Locating a prescribed density within crystals of two elements

This search runs through 14 crystals of two elements one at a time, calculating the density with r2SCAN in GPAW 26.7.0, until one gives 6.9 g/cm³ within 0.4 g/cm³. The mean atomic mass of every candidate is already known and is listed below.

| candidate | mean atomic mass (u) |
|---|---|
| SiO2 (P3_221) | 20 |
| CdS (rock salt) | 72 |
| TlSe (NiAs type) | 142 |
| MgO (zinc blende) | 20 |
| Ge3Sn (P-3m1) | 84 |
| Al2Ir (I4/mmm) | 82 |
| CrSi2 (P6_422) | 36 |
| Li2S (Pnma) | 15 |
| AlAg (Pm) | 67 |
| Cr5W3 (Cmm2) | 101 |
| WO3 (Pbca) | 58 |
| TaSi2 (Fddd) | 79 |
| LuHg (CsCl type) | 188 |
| Mg3Sb2 (P-3m1) | 63 |

The search is guided by earlier results for crystals of two elements, in which a higher mean atomic mass mostly came with a higher density.

For SiO2, the first candidate, the density is 2.6 g/cm³.

Since the value is below the target, the search moves to a higher mean atomic mass. TaSi2, at 79 u, yields 9.0 g/cm³.

Fitting a straight line to the last two points places the target near a mean atomic mass of 60 u. WO3, with 58 u, is nearest among those left and yields 7.1 g/cm³.

The crystal meets the criterion, so no further candidate is needed. Total: three runs.